Tuning the minimum direct gap of Si3SnC4 (P-43m) by strain along [111] under uniaxial stress

Question: at which strain along [111] under uniaxial stress does the minimum direct gap of Si3SnC4 (P-43m) reach 1.787 eV, within 0.010 eV? Answered by calculations with LDA in FLEUR. Runs can be made only at -3.6, -2.4, -1.2 and 0 %.

Run 1 (0 %): 1.824 eV. Since the first run already sat at an end of the range and came out too high, every remaining candidate lies on one side of it. Next: −1.2 %. Result: 1.766 eV. No setting meets the target. The neighbouring settings −1.2 % and 0 % give results on either side of 1.787 eV, but neither lies within the tolerance. The closer is −1.2 %, with 1.766 eV. Linear interpolation between the two results reaches the target at about −0.8 %.